Problem: at which pressure does the volume per atom of H2C3S2 (P2_1/c) reach 10.8 Å³, within 0.2 Å³? I answer this with r2SCAN+D3(BJ) calculations in the unnamed code. The settings available to me are 0, 2, 4, 6 and 8 GPa, and nothing in between.

At 0 GPa I obtain 13.5 Å³. So far the value is too high. From physics, pressure lowers the volume per atom. I therefore continue with 4 GPa, and the result is 11.4 Å³. From the last two points, a straight line gives roughly 5.1 GPa. The closest setting I can use is 6 GPa, and it gives 10.9 Å³. That is close enough to the target of 10.8 Å³, and I stop.